**Strain along [010] under uniaxial stress and the volume per atom of TaNbV2O10 (Pm): locating a target value**

Find the strain along [010] under uniaxial stress for which the volume per atom of TaNbV2O10 (Pm) equals 13.442 Å³, within 0.010 Å³. The calculations use PBE and run in VASP 6.6.1. Calculations are available only at -2, -1, 0, +1 and +2 %.

We start at -2 %. The result is 13.271 Å³. The value so far is too low. We know that stretching a crystal usually gives it more volume. So the next setting is -1 %, on the side this points to. It gives 13.313 Å³. A linear estimate from the last two runs gives about +2.1 %. The nearest available setting is +2 %. There we get 13.462 Å³. Between -1 % and +2 % the value passes the target. We run at +1 % and get 13.409 Å³. The settings +1 % and +2 % are neighbours. The target 13.442 Å³ lies between their results, but neither result is within the tolerance. The closest is +2 %, with 13.462 Å³. A straight line between the two results reaches the target at about +1.6 %.